Finding the pressure that gives Ni4Si3Ge (P2_1) a chosen volume per atom

For Ni4Si3Ge (P2_1), the task is to locate the pressure that gives a volume per atom of 11.91 Å³, with a tolerance of 0.03 Å³. The runs are done with MACE-MPA-0 in MACE 0.3.16. We cannot choose the setting freely, because runs are possible only at 0, 2, 4, 6 and 8 GPa.

Our first run is at 0 GPa. It gives 12.48 Å³. As pressure lowers the volume per atom, and the present value is too high, the search moves towards 4 GPa. With this setting we obtain 12.18 Å³. Drawing a straight line through the last two results, we expect the target near 7.6 GPa. We run the closest available setting, 8 GPa, and obtain 11.92 Å³. With this value inside the tolerance, the search is complete after three runs.